This section describes a search for the pressure that brings the lattice parameter a of BaZrN2 (P4/nmm) to 4.09 Å, with a tolerance of 0.01 Å. All runs use BLYP in the unnamed plane-wave code. Calculations can be performed only at 0, 4, 8, 12 and 16 GPa.

Starting at 4 GPa, the first result is 4.18 Å. Because pressure usually shortens the lattice parameters and the current value is too high, 12 GPa is chosen for the next run. It yields 4.11 Å.

A linear estimate places the target at about 14.3 GPa. Since 16 GPa is the nearest setting available, the next run is made there, with a result of 4.08 Å. With this result inside the tolerance, the search is complete after three runs.

The runs are summarized in the following table in chronological order.

| pressure (GPa) | a (Å) |
|---|---|
| 4 | 4.18 |
| 12 | 4.11 |
| 16 | 4.08 |